## Electron affinity of TaVO5 (Pmn2_1) as a function of thickness of a film with (100) faces: locating a target value

This section determines, by r2SCAN calculations in the unnamed code, the thickness of a film with (100) faces that brings the electron affinity of TaVO5 (Pmn2_1) to 4.90 eV with a tolerance of 0.01 eV. The available runs are restricted to 3.8, 5.6, 7.5 and 9.4 Å.

The search begins at 5.6 Å, where the value is 4.75 eV.

Too low so far. A second run, needed to establish the direction, is made at 7.5 Å and returns 4.83 eV.

Still short of the target, though heading the right way, so the next run goes on to 9.4 Å. The result is 4.90 eV.

With this the target of 4.90 eV is met to within tolerance, and no further runs are needed.

For reference, the runs are summarised below in the sequence in which they were made.

```
thickness (Å)  electron affinity (eV)
5.6                              4.75
7.5                              4.83
9.4                              4.90
```